The task: find among 10 films that contain aluminium one whose band gap is 2.4 eV, within 0.1 eV. I worked through the candidates one at a time with PBEsol in VASP.

For each candidate, the mean nearest-neighbour distance is known from earlier calculations. Here are the values.

```
candidate	crystal structure	film	mean nearest-neighbour distance (Å)
Al4InSb4P(100)	I-4	4.8 Å	2.636
AlCu2Ag2(11-20)	R3m	5.6 Å	2.509
InAlN2(110)	I-42d	8.3 Å	1.916
AlCu(11-20)	WC type	9.7 Å	2.481
AlBN2(11-20)	P3m1	7.1 Å	1.592
AlP(11-20)	NiAs type	10.7 Å	2.438
AlAu2(001)	I4/mmm	8.8 Å	2.715
Al3Ga2Sb4P(11-20)	R3m	8.5 Å	2.558
AlGaAsN(11-20)	R3m	7.1 Å	2.010
Al5As4P(010)	Cm	6.0 Å	2.409
```

For films that contain aluminium, earlier results show a clear tendency: a larger mean nearest-neighbour distance mostly comes with a smaller band gap. I let this guide the choice.

First up is Al3Ga2Sb4P(11-20), with a band gap of 0.7 eV. The value is too low, so the next candidate has a smaller mean nearest-neighbour distance: InAlN2(110), at 1.916 Å, giving 0.9 eV. Since the value is too low, I chose AlBN2(11-20), with a mean nearest-neighbour distance of 1.592 Å, which is smaller. The result is 2.5 eV. This crystal fits the target of 2.4 eV, and I stopped there after three runs.